In this example, the biaxial strain in the (0001) plane is sought at which the band gap of GaN (wurtzite) reaches 2.335 eV, within 0.008 eV. The question is answered by calculations with r2SCAN in GPAW 26.7.0. It should be kept in mind that runs are possible at -0.5, 0, +0.5 and +1 % and at no other settings.

A value of 2.316 eV is found in the first run, which is made at 0 %.

The result is too low, but with only one run it is not known which way the setting should be changed. A second run is therefore made at +0.5 %, and 2.258 eV is obtained.

The value has moved away from the target. The setting is therefore changed in the other direction, to −0.5 %, where 2.339 eV is obtained.

The result is close enough to the target, 2.335 eV, and no further runs are needed. In total, three runs were made.